For HfSnSe2S2 (single layer), the strain along the line at right angles to a shortest lattice vector under uniaxial stress is sought at which the mean nearest-neighbour distance equals 2.5897 Å to within 0.0002 Å. The calculations employ PBE and were run in CP2K. It should be noted that results can be obtained only at -1.6, -0.8, 0, +0.8 and +1.6 %.

The initial run was made at 0 % and produced 2.5884 Å. To determine the direction of change, given that the value is too low, a second run was made at -1.6 %. It produced 2.5905 Å. A linear estimate from the last two results places the target at about -0.99 %. The run was made at -0.8 %, the closest setting available, and yielded 2.5893 Å. Although the target of 2.5897 Å lies between the results of the neighbouring settings -1.6 % and -0.8 %, neither result is within the tolerance, and the search concludes here. The closest is -0.8 %, with 2.5893 Å. A linear estimate between the two results puts the target near -1.07 %.